Task: among 9 point defects in crystals that contain zinc, find one with a gap between filled and empty levels of 2.08 eV, within 0.10 eV. I compute one candidate at a time, using r2SCAN0 in the unnamed code.

The distance to the site's neighbours of every candidate is already known from earlier calculations. I list them here.

| candidate | crystal structure | defect | mean distance to neighbours (Å) |
|---|---|---|---|
| InGaZnO4 | R3m | Cr-doped, cell of 28 atoms | 2.0369 |
| ZnCdSi2As4 | I-4 | Hg-doped, cell of 64 atoms | 2.6160 |
| ZnGa2O4 | spinel | Cd-doped, cell of 56 atoms | 2.0986 |
| ZnGeAs2 | I-42d | Nb-doped, cell of 40 atoms | 2.4968 |
| ZnS | P6_3mc | Hg-doped, cell of 32 atoms | 2.4966 |
| ZnSnO3 | R-3 | Ge-doped, cell of 40 atoms | 2.2755 |
| ZnCu2SiTe4 | I-42m | Hg-doped, cell of 32 atoms | 2.7984 |
| ZnTe | P6_422 | Hg-doped, cell of 24 atoms | 2.8218 |
| Cu2ZnSnS4 | I-4 | Ru-doped, cell of 40 atoms | 2.3393 |

Earlier results for point defects in crystals that contain zinc show that those with a larger distance to the site's neighbours mostly have a smaller gap between filled and empty levels. I use this to choose candidates.

Ge-doped ZnSnO3 comes first. It gives 2.79 eV.

Too high. Moving to a larger distance to the site's neighbours, the next choice is Hg-doped ZnS (2.4966 Å), which yields 4.05 eV.

Hg-doped ZnS went the wrong way, contrary to the rule of thumb. The distance to the site's neighbours does not decide everything. The search goes on. Next, Hg-doped ZnTe, picked for its larger distance to the site's neighbours of 2.8218 Å because the last value was too high. It returns 2.09 eV.

So this is the one, and I stop here.